# Screening crystals that contain indium for a target band gap

The task is to identify which of 15 crystals that contain indium has a band gap of 0.53 eV, within 0.08 eV. The band gap is calculated with WC in Quantum ESPRESSO, one candidate at a time. The calculations were performed on structures that had been relaxed with PBEsol beforehand.

For all candidates, the mean atomic mass is available in advance, as shown below.

| candidate | structure | mean atomic mass (u) |
|---|---|---|
| GaIn2As2P | P3m1 | 80.0 |
| Y2ScInO6 | R3 | 43.4 |
| NaInS2 | R-3m | 50.5 |
| CsInS2 | R-3m | 78.0 |
| Sc2InN3 | Immm | 41.1 |
| YSc2In3N6 | P3m1 | 50.6 |
| Ga3InSb4 | P-4m2 | 101.4 |
| GaInCdO4 | R3m | 51.6 |
| In2AgAu | P3m1 | 133.6 |
| In7As2P3N2 | Cm | 76.8 |
| GaIn4N5 | R-3m | 59.9 |
| GaInO3 | R-3 | 46.5 |
| Al3Ga2InP6 | Cm | 43.4 |
| InP | zinc blende | 72.9 |
| Al3InAs4 | Cm | 61.9 |

Earlier results for crystals that contain indium show that those with a higher mean atomic mass mostly have a smaller band gap. This guides the choice of candidates.

For In7As2P3N2, the first candidate, the band gap comes out as 0.00 eV.

This is too low, so a crystal with a lower mean atomic mass is taken next. The choice is GaIn4N5, with a mean atomic mass of 59.9 u, and it gives 0.20 eV.

The value is below the target. A lower mean atomic mass is therefore sought, and GaInCdO4 (51.6 u) is calculated next, giving 0.61 eV.

Accordingly, this is the crystal sought, and the search is concluded.